# Selecting one of the crystals of the Cu3Au type that contain palladium by its Debye temperature

We have 12 crystals of the Cu3Au type that contain palladium. We want one whose Debye temperature is 244.1 K, give or take 8.0 K. The Debye temperature comes from MACE-MPA-0 calculations in MACE, one crystal after another.

Here is the mean nearest-neighbour distance for each candidate, taken from earlier calculations.

```
candidate,mean nearest-neighbour distance (Å)
Ag3Pd,2.900
PdIr3,2.738
Pd3Pt,2.794
Cu3Pd,2.634
AlPd3,2.771
PdMo3,2.806
Ni3Pd,2.579
Au3Pd,2.905
VPd3,2.766
Pd3Ir,2.765
FePd3,2.756
Cd3Pd,3.011
```

For crystals of the Cu3Au type that contain palladium, a larger mean nearest-neighbour distance mostly means a lower Debye temperature. We use this to choose the next candidate.

1. We calculate PdMo3 first. It gives 310.8 K.
2. The result is above the target. Next: a crystal with a larger mean nearest-neighbour distance, namely Ag3Pd (2.900 Å). Result: 242.3 K.

So this is the crystal we were looking for.